**Search over strain along [001] under uniaxial stress for a chosen mean nearest-neighbour distance of Hf3MoN2 (Amm2)**

At which strain along [001] under uniaxial stress does the mean nearest-neighbour distance of Hf3MoN2 (Amm2) reach 2.1514 Å, within 0.0020 Å? I answer this with PBE calculations in VASP 6.6.1. Runs are possible at 0, +1.2, +2.4 and +3.6 %, and at no settings outside this list.

The run at +2.4 % comes first and gives 2.1748 Å. The value so far is too high. Since stretching a crystal usually moves its atoms apart, I moved to +1.2 %, which gave 2.1633 Å. A straight line through the last two runs reaches the target at about 0.0 %. The nearest available setting is 0 %, which gives 2.1509 Å. This result is close enough to the target of 2.1514 Å, and I end the search after three runs.